**Screening films with (100) faces that contain germanium by ionisation energy**

Which of 9 films with (100) faces that contain germanium has an ionisation energy of 4.535 eV, within 0.050 eV? We calculate the ionisation energy for one candidate at a time with PBE in VASP 6.6.1. The geometries used here come from earlier relaxations with PBEsol. The table below lists the band gap of each candidate from earlier calculations.

| candidate | crystal structure | film | band gap (eV) |
|---|---|---|---|
| RbGeCl3(100) | P2_1/m | 21.9 Å | 3.7 |
| Si3Ge(100) | Fmm2 | 7.8 Å, H-capped | 1.3 |
| MgGeO3(100) | C2/m | 6.2 Å | 3.6 |
| SiGe(100) | I-4m2 | 7.9 Å, H-capped | 1.1 |
| Sc2GeTe3Se(100) | Imm2 | 14.3 Å | 0.4 |
| Si2GeC(100) | Pmn2_1 | 10.1 Å | 0.3 |
| SiGe5(100) | Imm2 | 4.0 Å, H-capped | 2.0 |
| Si3Ge2(100) | C2/m | 9.8 Å, H-capped | 1.0 |
| Ge2Sb2Te5(100) | P-1 | 10.2 Å | 0.2 |

Among films with (100) faces that contain germanium, a larger band gap has mostly gone with a higher ionisation energy in earlier results. The search uses this to choose candidates.

For Si3Ge(100), the first candidate, the calculation gives 4.808 eV.

We need a lower value and therefore a smaller band gap. The next candidate, Si3Ge2(100) (1.0 eV), yields 4.376 eV.

A straight line through the last two results puts the target at a band gap of about 1.1 eV. Of those left, SiGe(100) comes nearest (1.1 eV), and it gives 4.565 eV.

This crystal meets the target of 4.535 eV, and the search stops here.